I look for a Young's modulus of 74 GPa, within 6 GPa, among 9 crystals that contain platinum. The calculations are done with PBEsol in the unnamed code, one crystal at a time.

Earlier calculations give me the formation energy for each candidate, as follows.

| candidate | structure | formation energy (eV/atom) |
|---|---|---|
| TaPt | P4/mmm | -0.668 |
| ThLaPt4Si4 | Cmmm | -1.070 |
| PtSb | NiAs type | -0.410 |
| PtAs | NiAs type | -0.255 |
| AlCuPt2 | I4/mmm | -0.715 |
| Pd2Pt7 | P-31m | -0.019 |
| Pt6SiGe2 | P-62m | -0.487 |
| AlInPt6 | P4/mmm | -0.540 |
| TaPt | P4/nmm | -0.620 |

Earlier results for crystals that contain platinum show that those with a higher formation energy mostly have a lower Young's modulus. I use this to guide my choice. For TaPt (P4/mmm), the first candidate, I find 338 GPa. Too high, then. I move to PtAs, whose formation energy is higher at -0.255 eV/atom, and get 76 GPa. The result lies within the tolerance of the target, which makes this the crystal I wanted.